Calculations with LAK in VASP 6.6.1 are used to identify which of 9 crystals of space group P3m1 that contain sulfur has a band gap of 1.74 eV, within 0.09 eV. The candidates are treated one at a time. The calculations were performed on structures relaxed beforehand with PBE. The mean atomic mass of each candidate is already known and is listed below.

| candidate | mean atomic mass (u) |
|---|---|
| Be2CdHgS4 | 57.41 |
| ZnCd3Sn2Se5S | 88.91 |
| Zn6Se5S | 68.27 |
| MgCdS2 | 50.21 |
| Zn3Cd3Se5S | 80.02 |
| Cd3Hg3Se5S | 113.83 |
| ZnCd3Hg2Se5S | 102.56 |
| MgZn2SeS2 | 49.69 |
| LaBiS3 | 88.81 |

Within crystals of space group P3m1 that contain sulfur, earlier results show a smaller band gap mostly accompanying a higher mean atomic mass, which guides the selection. Starting with MgZn2SeS2, the calculation gives a band gap of 2.65 eV. With the value too high, Zn3Cd3Se5S is chosen next for its higher mean atomic mass of 80.02 u. Its result is 1.51 eV. A straight line through the last two results puts the target at a mean atomic mass of about 73.90 u. Of those left, Zn6Se5S comes nearest (68.27 u), and it gives 2.23 eV. After three runs, no crystal satisfying the criterion has been found. The results obtained and the rule that directed the search indicate a mean atomic mass in the range from 68.27 u to 80.02 u for the wanted crystal. No candidate that has not yet been tried lies in this range. The nearest value recorded is 1.51 eV, for Zn3Cd3Se5S.